AlGaInN3 (P3m1): adjusting pressure to reach a given minimum direct gap

Target: a minimum direct gap of 1.87 eV for AlGaInN3 (P3m1), to within 0.01 eV, by varying the pressure. Calculations were done with HSE06@PBE in GPAW. The geometries used here come from an earlier relaxation with PBE. Calculations can only be run at the following settings: 0, 1.5, 3 and 6 GPa.

A first calculation at 6 GPa yields 2.02 eV. Starting from an extreme setting gave a value above the target. That leaves only the settings on one side, and 1.5 GPa comes next, at 1.91 eV. A straight line through the last two runs reaches the target at about -0.1 GPa. The nearest available setting is 0 GPa, which gives 1.87 eV. Close enough to 1.87 eV, so the search is complete.